**Setting the lattice parameter c of Sr2HfSnO6 (P4/mmm) through the pressure**

Runs with PBE in GPAW 26.7.0 are to find the pressure at which the lattice parameter c of Sr2HfSnO6 (P4/mmm) is 8.09 Å, within 0.01 Å. Choice of setting is restricted to 0, 4, 8 and 16 GPa.

Run 1, at 4 GPa, gives 8.15 Å. So far the value is too high. It is known that pressure usually shortens the lattice parameters, so the next run uses 16 GPa and gives 7.99 Å. By a linear estimate the target lies at about 8.5 GPa. Next run at 8 GPa, the nearest setting: 8.09 Å. This is within tolerance, and the search ends after three runs.